**Searching crystals of space group R3m that contain phosphorus for a target density**

The search covers 15 crystals of space group R3m that contain phosphorus, looking for a density of 5.43 g/cm³ with a tolerance of 0.10 g/cm³. Each candidate is calculated separately with r2SCAN in the unnamed code.

Each candidate comes with a known mean atomic mass, listed here.

```json
[
  {"candidate": "In4SbP3", "mean atomic mass (u)": 84},
  {"candidate": "CuGePS", "mean atomic mass (u)": 50},
  {"candidate": "Ga5As2P2N", "mean atomic mass (u)": 57},
  {"candidate": "AlGa4P5", "mean atomic mass (u)": 46},
  {"candidate": "AlInBiP", "mean atomic mass (u)": 95},
  {"candidate": "Ti2InNi2P", "mean atomic mass (u)": 60},
  {"candidate": "AlGaPN", "mean atomic mass (u)": 35},
  {"candidate": "Ga7Sb6P", "mean atomic mass (u)": 89},
  {"candidate": "GaInP2", "mean atomic mass (u)": 62},
  {"candidate": "InHgPSe", "mean atomic mass (u)": 106},
  {"candidate": "Cu3AgGe4P4S4", "mean atomic mass (u)": 53},
  {"candidate": "AlInAsP", "mean atomic mass (u)": 62},
  {"candidate": "Al2Ga3P5", "mean atomic mass (u)": 42},
  {"candidate": "AlGa3As2P2", "mean atomic mass (u)": 56},
  {"candidate": "GaIn3SbP3", "mean atomic mass (u)": 79}
]
```

Earlier results show a trend among crystals of space group R3m that contain phosphorus: the mean atomic mass and the density mostly rise together, so a higher mean atomic mass points to a higher density. The candidates are chosen accordingly. The first candidate is Cu3AgGe4P4S4, with a density of 4.49 g/cm³. The value is too low, which points to a higher mean atomic mass. The next candidate, GaIn3SbP3 at 79 u, gives 4.94 g/cm³. With the result below the target, the search moves to a higher mean atomic mass and takes Ga7Sb6P (89 u), which gives 5.37 g/cm³. After three runs, Ga7Sb6P gives 5.37 g/cm³ and meets the target.